The task is to bring the elastic constant C44 of BN (zinc blende) to 462.0 GPa, within 0.8 GPa, by changing the pressure. Each run is a PBEsol calculation in Quantum ESPRESSO. The available settings are 0, 2, 4 and 6 GPa. Runs at any other setting are not possible.

The first setting is 0 GPa. It gives 456.2 GPa.

The first run used the setting at one end of the range, and its result was too low. Only settings on one side remain. The next run uses 4 GPa and gives 467.3 GPa.

By a straight line through the last two runs, the target lies near 2.1 GPa. The nearest setting is 2 GPa. It yields 461.8 GPa.

The result lies within the tolerance of the target value. We stop.